We're looking among 12 crystals with the zinc-blende structure for one with a band gap of 1.17 eV, give or take 0.07 eV. Each candidate is calculated with LDA in FLEUR, one after the other. Before these calculations, the crystal structures had already been relaxed with PBE. The table gives the mean atomic mass for each candidate, which we have already.

| candidate | mean atomic mass (u) |
|---|---|
| BAs | 42.9 |
| RbF | 52.2 |
| ZnSe | 72.2 |
| RuSi | 64.6 |
| ZnS | 48.7 |
| InP | 72.9 |
| AlAs | 51.0 |
| GaSb | 95.7 |
| InAs | 94.9 |
| HgTe | 164.1 |
| GaAs | 72.3 |
| NiSi | 43.4 |

Earlier results for crystals with the zinc-blende structure show that those with a higher mean atomic mass mostly have a smaller band gap. That gives us a way to choose the next candidate.

The first candidate is RuSi, which gives 0.27 eV.

Since that's too low, we look for a lower mean atomic mass. For BAs the mean atomic mass is 42.9 u, and the result is 1.15 eV.

Since the result is within the tolerance of the target value, this is the crystal we wanted.